Debye temperature of Ti (hcp) as a function of share of Ti replaced by Sc

Task: find the share of Ti replaced by Sc at which Ti (hcp) has a Debye temperature of 373.7 K, within 4.0 K. The runs use r2SCAN in VASP 6.6.1. We can run the calculation at 0, 50, 87.5 and 100 % only.

First run: 0 %. Result: 434.4 K.

The first value was too high, and it came from an end setting. Only one direction is open. The next run uses 87.5 % and gives 357.7 K.

The target is between the values at 0 % and 87.5 %. We try 50 % and get 374.0 K.

This meets the target 373.7 K. No further runs are needed.

By interpolation, the exact value of 373.7 K lies at about 50.7 %.